This search looks for a crystal with a formation energy of -0.609 eV/atom, within 0.050 eV/atom, among 11 crystals of space group C2/m. Each candidate is calculated separately with PBEsol as implemented in Quantum ESPRESSO. The candidates and their volume per atom, known from earlier calculations, are as follows.

\begin{tabular}{lr}
\hline
candidate & volume per atom (Å³) \\
\hline
Sr2AgAuO4 & 15.32 \\
Li4BrCl3 & 17.11 \\
Zr6Al2CO & 17.25 \\
Zr2TiSiO8 & 10.86 \\
Zr6CN5 & 11.95 \\
Y2ScInN4 & 13.09 \\
HfTi5N6 & 9.71 \\
Sc3InN4 & 11.50 \\
K2BiSbS4 & 25.98 \\
Ti6CN5 & 9.39 \\
GaInS3 & 21.41 \\
\hline
\end{tabular}

Earlier results for crystals of space group C2/m show that those with a larger volume per atom mostly have a higher formation energy. This guides the choice of candidates.

For the first candidate, Y2ScInN4, the formation energy comes out as -1.394 eV/atom.

With the value too low, the next choice is Zr6Al2CO, whose volume per atom of 17.25 Å³ is larger. The calculation gives -1.021 eV/atom.

Joining the two latest results by a straight line gives a volume per atom of roughly 21.84 Å³ for the target. Among those left, GaInS3, with 21.41 Å³, lies nearest. Its result is -0.627 eV/atom.

The value is within the tolerance of the target, so this is the crystal that was looked for, and three runs were needed.